Among 12 sheets that contain germanium, which has an ionisation energy of 6.378 eV, within 0.060 eV? We calculate the ionisation energy for one candidate after another with HSE06 in VASP. The geometries used here come from an earlier relaxation with rev-vdW-DF2.

From earlier calculations, the candidates have the following band gap:

```
candidate                      form  band gap (eV)
Ge3SnSe4                   2 layers            1.3
TiGeO3                 single layer            2.9
Sc2Ge2S5                   2 layers            1.4
GeC                        5 layers            1.2
GeSnS3                     2 layers            2.3
Ge4Te2SeS                  2 layers            1.0
GeS                        4 layers            1.9
Ge2BiSbSe5  turned 180°, Se over Sb            0.7
GeBi2Te4                   2 layers            1.0
Ge2TeSe                single layer            0.9
Sc2Ge2Se5                  2 layers            1.3
GeSe                       5 layers            1.3
```

In earlier results for sheets that contain germanium, crystals with a larger band gap mostly have a higher ionisation energy. This rule, which applies to sheets that contain germanium, directs the search.

Start with Ge2BiSbSe5. The result is 5.338 eV. The result is below target, so a larger band gap is called for. GeS has 1.9 eV and comes out at 5.269 eV. The rule of thumb fails for GeS: its result is further from the target. The band gap does not account for everything, so the search goes on. We need a higher value and turn to TiGeO3, with a larger band gap of 2.9 eV. It returns 6.350 eV. The search therefore ends with this crystal.